**Candidates among crystals of space group Pm for a specified formation energy**

Which of 8 crystals of space group Pm has a formation energy of -0.22 eV/atom, within 0.02 eV/atom? I calculate the formation energy one candidate at a time with PW91 in GPAW. Known volumes per atom from earlier calculations, one per candidate:

| candidate | volume per atom (Å³) |
|---|---|
| LiSbSeS | 23.51 |
| Ga5InSbAs2P3 | 24.25 |
| Ga5InSb3P3 | 26.13 |
| Ga5InAs3P3 | 23.35 |
| Ga6Sb3AsP2 | 25.83 |
| Al4Sb2AsP | 25.76 |
| Ga5InSb2AsP3 | 25.17 |
| KScHfSnO6 | 14.12 |

Guide for the choice: in earlier results for crystals of space group Pm, crystals with a larger volume per atom have mostly had a higher formation energy.

Starting with KScHfSnO6, I obtain -2.56 eV/atom. The result is below the target. Next is Al4Sb2AsP, whose volume per atom is larger at 25.76 Å³. It gives -0.37 eV/atom. Since the value falls short, I move to a larger volume per atom and choose Ga5InSb3P3 (26.13 Å³). The result is -0.23 eV/atom. This crystal fits the requirement. Search complete.